Exercise: the biaxial strain in the (111) plane that gives NbRh3 (Cu3Au type) a chosen minimum optical phonon frequency

At what biaxial strain in the (111) plane is the minimum optical phonon frequency of NbRh3 (Cu3Au type) equal to 141.89 cm⁻¹, within 0.50 cm⁻¹? We answer with r2SCAN runs in GPAW. We may compute the crystal at -3, -2, -1 and 0 % and at no other setting.

Start at 0 %: the result is 151.84 cm⁻¹. Since the first run sat at the end of the range and came out too high, the search can move in one direction only. Step: -2 %, giving 146.26 cm⁻¹.

A linear estimate gives about -3.6 %. The nearest setting that can be run is -3 %. It gives 141.60 cm⁻¹. The result meets the target 141.89 cm⁻¹ within the tolerance, so no further run is needed.